# Strain normal to the plane of Zr4N3 (R3m) as a function of biaxial strain in the (0001) plane

Here the strain normal to the plane of Zr4N3 (R3m) should come out at 0.73 %, within 0.10 %. The unknown is the biaxial strain in the (0001) plane. We search for it with LDA runs in CP2K 2026.2. The available settings are -1.6, -0.8, +0.8 and +1.6 %. No others can be run.

To begin, we take -1.6 %. This yields 1.06 %. So far the value is too high. Since a crystal that is stretched in a plane usually gets thinner across it, the search moves to +0.8 %. The result is -0.54 %. Fit a straight line to the last two points. It meets the target at about -1.11 %. So the next run is at -0.8 %, the nearest setting, and gives 0.53 %. No setting meets the target. The settings -1.6 % and -0.8 % are neighbours, and 0.73 % falls between their results. Both miss the tolerance. The nearer is -0.8 %, with 0.53 %. Linear interpolation puts the target at roughly -1.10 %.